# Selecting one of the sheets that contain hafnium by its ionisation energy

In this section, 11 sheets that contain hafnium were searched for one with an ionisation energy of 5.0 eV to within 0.1 eV. The runs were made one after another with r2SCAN in VASP. Earlier calculations had already given the mean nearest-neighbour distance for every candidate. These values are collected below.

```
candidate,mean nearest-neighbour distance (Å)
HfSe3,2.529
Hf3SnSe2S6,2.549
HfTeSe,2.743
HfPt2S6,2.419
Hf4TeSe3S4,2.599
ZrHf3Se6S2,2.618
HfSn2Se5S,2.654
HfSnSe3S,2.618
Hf4Te7S,2.768
ZrHf3Te2Se4S2,2.640
HfTe2I2,2.841
```

In choosing among the candidates, use was made of earlier results for sheets that contain hafnium: those with a larger mean nearest-neighbour distance had mostly shown a lower ionisation energy. The first candidate was HfPt2S6, whose ionisation energy came out at 6.5 eV. Too high a value led to HfTeSe, whose mean nearest-neighbour distance of 2.743 Å was larger. The calculation gave 5.0 eV. It was thus the crystal that had been looked for, with a result matching the target of 5.0 eV.